We calculate the density of states near the Fermi level of 15 films that contain titanium with PBEsol in GPAW 26.7.0, one candidate at a time, until one comes within 0.03 states/eV per atom of 1.11 states/eV per atom.

Each candidate's mean nearest-neighbour distance is known from previous calculations and is listed below.

```
candidate,crystal structure,film,mean nearest-neighbour distance (Å)
Ti3MoN2(100),Imm2,6.2 Å,1.9965
Ti2NbAl3(10-10),P-3m1,11.7 Å,2.6532
TiN(110),rock salt,6.0 Å,2.0057
TiMo2S4(010),C2/m,6.3 Å,2.3360
ZrTiCu(001),–,"11 Å, Ti at the surface",2.6895
TiAlCo2(110),P4/mmm,8.3 Å,2.4294
TiAl(110),Pmmm,7.1 Å,2.7520
Hf4TiC5(100),C2/m,18.6 Å,2.1984
ZrTiSi4(110),F222,4.3 Å,2.4633
TiCuRu2(110),P4/mmm,6.5 Å,2.5227
ZrTi(100),–,"8 Å, Ti at the surface",2.8419
TiFeSb(110),half-Heusler,8.3 Å,2.4158
TiTaAl6(010),C2/m,5.7 Å,2.6875
HfTiC(11-20),R3m,6.3 Å,2.0803
TiAl3Cu(11-20),P3m1,8.3 Å,2.5440
```

The search draws on a trend seen in earlier results for films that contain titanium: a larger mean nearest-neighbour distance mostly comes with a higher density of states near the Fermi level.

The first candidate is Ti3MoN2(100), and its density of states near the Fermi level comes out at 0.79 states/eV per atom.

Too low, so we pick a candidate with a larger mean nearest-neighbour distance. Hf4TiC5(100) has 2.1984 Å and gives 0.30 states/eV per atom.

This did not go as the rule of thumb suggested: Hf4TiC5(100) took us further from the target, so there is more to it than the mean nearest-neighbour distance. We need to go up, so we try ZrTi(100), whose mean nearest-neighbour distance of 2.8419 Å is larger. The calculation gives 1.32 states/eV per atom.

Going by a straight line through the last two points, the target should sit at a mean nearest-neighbour distance of about 2.7094 Å. The best match still available is ZrTiCu(001), with 2.6895 Å. Its result is 1.02 states/eV per atom.

A linear estimate from the last two results points to a mean nearest-neighbour distance of roughly 2.7352 Å. We take TiAl(110), at 2.7520 Å the nearest one left, and obtain 1.11 states/eV per atom.

This crystal meets the target within the tolerance. The search took five runs in total.